Among 13 crystals that contain gallium, a crystal with a band gap of 2.58 eV (tolerance 0.07 eV) is sought. Candidates are calculated one after the other with revTPSS using VASP 6.6.1. The crystal structures were relaxed beforehand with PBE.

The mean atomic mass of each candidate is already known and is listed below.

```json
[
  {"candidate": "GaAlN2 (P-4m2)", "mean atomic mass (u)": 31},
  {"candidate": "AlGa5P6 (Pm)", "mean atomic mass (u)": 47},
  {"candidate": "AgGaS2 (I-42d)", "mean atomic mass (u)": 60},
  {"candidate": "Ga2InB3N6 (P3m1)", "mean atomic mass (u)": 31},
  {"candidate": "GaIn2Sb3 (Cmc2_1)", "mean atomic mass (u)": 111},
  {"candidate": "YSc2GaN4 (I-4m2)", "mean atomic mass (u)": 38},
  {"candidate": "AlGaSbP (Pm)", "mean atomic mass (u)": 62},
  {"candidate": "Ga3Au3Sb2 (Pmm2)", "mean atomic mass (u)": 130},
  {"candidate": "AlGa2AsN4 (Pm)", "mean atomic mass (u)": 37},
  {"candidate": "Al2Ga2PN3 (Fmm2)", "mean atomic mass (u)": 33},
  {"candidate": "GaInSbAs (R3m)", "mean atomic mass (u)": 95},
  {"candidate": "Ga2In4As4PN (C222)", "mean atomic mass (u)": 79},
  {"candidate": "GaInCu2Pd2 (P-6m2)", "mean atomic mass (u)": 87}
]
```

Earlier results for crystals that contain gallium show that a higher mean atomic mass mostly goes with a smaller band gap. This is used to guide the choice of candidates. The search is begun with AlGaSbP, for which 0.30 eV is obtained. Too low a value calls for a lower mean atomic mass, and GaAlN2, with 31 u, is calculated next, yielding 2.56 eV. The target, 2.58 eV, is met by this crystal, which is therefore the one sought.